Calculations with PBEsol in Quantum ESPRESSO 7.5 are used to find out at which biaxial strain in the (0001) plane the mean nearest-neighbour distance of ZnCdO2 (P3m1) equals 2.004 Å, to within 0.001 Å. Only the settings -2.4, -1.2, 0, +1.2 and +2.4 % can be computed.

Starting at 0 %, the calculation returns 2.016 Å. The next setting follows from the fact that stretching a crystal usually moves its atoms apart. Since the value so far is too high, the run is made at -1.2 %, and the result is 2.010 Å.

A straight line through the last two runs reaches the target at about -2.4 %. The nearest available setting is -2.4 %, which gives 2.003 Å. With this result inside the tolerance, the workflow stops, having used three runs in total.